Searching crystals of space group R32 for a target formation energy

We calculate the formation energy of 13 crystals of space group R32 one after another, with MACE-MPA-0 in MACE, until one lands within 0.1000 eV/atom of −1.1637 eV/atom. The mean nearest-neighbour distance of each candidate is known from earlier calculations and appears below.

```
candidate	mean nearest-neighbour distance (Å)
LuYAl2O6	1.96
Zr3CN	2.29
SrAl2B2O7	1.56
YAl2GaO6	1.92
SrAl2B2Se7	2.13
YAl2InO6	1.97
SrAl2B2S7	2.00
SnPbBi2O6	2.16
ScGa3B4O12	1.51
Ba3Al3Si2Ge	2.84
SrSc2SnO6	2.05
Sc2ZrPbO6	2.08
LaSc2AlO6	1.97
```

Among crystals of space group R32, earlier results show that a larger mean nearest-neighbour distance mostly goes with a higher formation energy. This guides the choice.

1. The first calculation treats LuYAl2O6 and yields −3.4475 eV/atom.
2. The result stays under the target. The next candidate, Ba3Al3Si2Ge, has a larger mean nearest-neighbour distance (2.84 Å) and gives −0.4220 eV/atom.
3. The value is too high. Next comes Zr3CN, with a smaller mean nearest-neighbour distance of 2.29 Å, and it gives −1.1072 eV/atom.

The value falls within the tolerance, which makes this the crystal the search looks for.